Sought: the biaxial strain in the (11-20) plane at which MgCN2 (R-3m) has a mean nearest-neighbour distance of 1.4626 Å, within 0.0006 Å. Calculated with r2SCAN in the unnamed code. The available settings are limited to -1.5, -1, -0.5 and 0 %.

First run at −1 %: 1.4588 Å. The current value is too low. It is known that stretching a crystal usually moves its atoms apart. The next setting is therefore −0.5 %, giving 1.4627 Å. This is within the tolerance. The search is complete after two runs.